At what biaxial strain in the (010) plane does the in-plane stress of Mg3ZnO4 (Pmm2) reach -1.67 GPa, within 0.30 GPa? Calculations with PET-OMat-S in UPET 0.3.1 answer this. The choice of setting is limited to -1.5, -0.75, +0.75 and +1.5 %.

A first calculation at +1.5 % gives 3.11 GPa. So far the result is too high. We know that more stretching needs more tensile stress. That points to -0.75 %, which gives -1.85 GPa.

The target is -1.67 GPa, and this result lies within the tolerance. We stop here. For exactly -1.67 GPa, interpolation suggests about -0.668 %.